### Which of the crystals that contain scandium meets a target band gap

One at a time, 12 crystals that contain scandium are calculated with PBEsol in VASP until one reaches a band gap of 0.56 eV, within 0.10 eV. Earlier calculations give the formation energy of each candidate:

| candidate | structure | formation energy (eV/atom) |
|---|---|---|
| Sr4Sc2TaNbO12 | I4/mmm | -3.2154 |
| NaScRu2O6 | I-42m | -1.6739 |
| ScAl2GaO6 | Pm | -2.8758 |
| YSc3Al2N6 | C2/m | -1.6574 |
| Sc2AlGaSb4 | P3m1 | -0.1797 |
| MgScHC | P4/mmm | -0.3565 |
| ScNi5 | P6/mmm | -0.2864 |
| ScInTe2Se | P2/m | -0.7016 |
| ScInSi2O7 | C2/c | -2.8070 |
| LuYSc2O6 | Imm2 | -3.5694 |
| Sc4AlGa2BN8 | P1 | -1.1873 |
| Sc2Ga3BiN6 | P3m1 | -0.5772 |

Among crystals that contain scandium, earlier results link a higher formation energy to a smaller band gap in most cases. The search uses this.

For Sr4Sc2TaNbO12, the first candidate, the band gap comes out as 1.02 eV. The value exceeds the target, which points to a higher formation energy. ScInSi2O7, with -2.8070 eV/atom, gives 3.55 eV. The result for ScInSi2O7 moved away from the target, against the rule of thumb, so the formation energy is not all that counts. The search goes on. A higher formation energy should lower the result, so Sc2AlGaSb4 (-0.1797 eV/atom) follows and gives 0.54 eV. That matches the target of 0.56 eV, so this is the crystal sought. The search ends after three runs.